### Finding the pressure that gives Ta2Nb2CN3 (P4/mmm) a chosen change in volume per atom

We want the change in volume per atom of Ta2Nb2CN3 (P4/mmm) to equal -1.22 %, within 0.09 %. The setting we vary is the pressure. Each run is a PBE calculation in VASP. Only the following settings can be chosen for a run: 2, 4, 6 and 8 GPa.

First we try 8 GPa. We obtain -2.36 %. A result that is too low at the outermost setting leaves only one direction open. The subsequent run therefore used 4 GPa, for which the value was -1.22 %. The result is close enough to the target of -1.22 %. We can stop the search now.